Matching a wanted band gap across crystals of space group P1

The task: find one of 12 crystals of space group P1 whose band gap is 4.3 eV, within 0.2 eV. We calculate candidates one by one with GLLB-SC in GPAW 26.7.0. All structures are first relaxed with PBE. Only then do we compute the values. The table gives the known mean atomic mass of each candidate.

\begin{tabular}{lr}
\hline
candidate & mean atomic mass (u) \\
\hline
SiGe4SnN8 & 39 \\
Mg4SiGe2SnN8 & 31 \\
GeSnSb4Te8 & 121 \\
HgCdTe2 & 142 \\
HfZn4Si2GeN8 & 43 \\
SiGeTeS3 & 54 \\
HfTiSi2O8 & 34 \\
MgZn3Si2Ge2N8 & 33 \\
Mg3ZnSi2Ge2N8 & 28 \\
MgSi2Ge2Sn3N8 & 43 \\
ZrHfTi2O8 & 41 \\
Zn4Si2GeSnN8 & 39 \\
\hline
\end{tabular}

Among crystals of space group P1, a higher mean atomic mass mostly goes with a smaller band gap, as earlier results show. This guides our next pick.

Candidate one is Zn4Si2GeSnN8. The calculation gives 3.2 eV. This is too low. So we pick a crystal with a lower mean atomic mass: Mg3ZnSi2Ge2N8, with 28 u. It gives 4.8 eV. A straight line through the last two results puts the target at a mean atomic mass of about 31 u. Mg4SiGe2SnN8 comes nearest among those left, with 31 u. It gives 4.3 eV. This is within the tolerance of the target, and the search stops after three runs.